The aim is to find, among 11 crystals that contain cadmium, a crystal whose bulk modulus is 40 GPa within 1 GPa. Each candidate is calculated in turn with PET-OMat-S+D3(BJ) in UPET 0.3.1. For each candidate, the volume per atom has been calculated before. These values are summarised in the table that follows.

```
candidate             volume per atom (Å³)
Lu2CdS4 (spinel)                     23.73
Ga2CdSnAs4 (I-42m)                   25.56
MgZn2Cd3Hg2Te8 (C2)                  32.83
HgCdTe2 (P3m1)                       34.95
MgCd6Hg5Te6S6 (P31m)                 29.83
MgCdPb2P4 (I-4)                      26.38
CdCu4HgSi2Se8 (Pm)                   22.17
Cd4Te3S (Pmm2)                       32.04
CdMoSiO6 (P312)                      11.39
Cd4HgTe3Se2 (Imm2)                   32.28
CdHgS2 (P3m1)                        25.60
```

Among crystals that contain cadmium, a larger volume per atom mostly goes with a lower bulk modulus. This is known from earlier results. We use it to choose the next candidate.

Candidate 1 is MgCd6Hg5Te6S6. Its bulk modulus is 46 GPa.

The value lies above the target. The next choice is Cd4Te3S, with a larger volume per atom of 32.04 Å³. It gives 43 GPa.

From a straight line through the last two results, the target lies at a volume per atom of about 34.25 Å³. The next candidate is HgCdTe2, with 34.95 Å³. Its result is 40 GPa.

The result agrees with the target of 40 GPa within the tolerance. This crystal is the one looked for.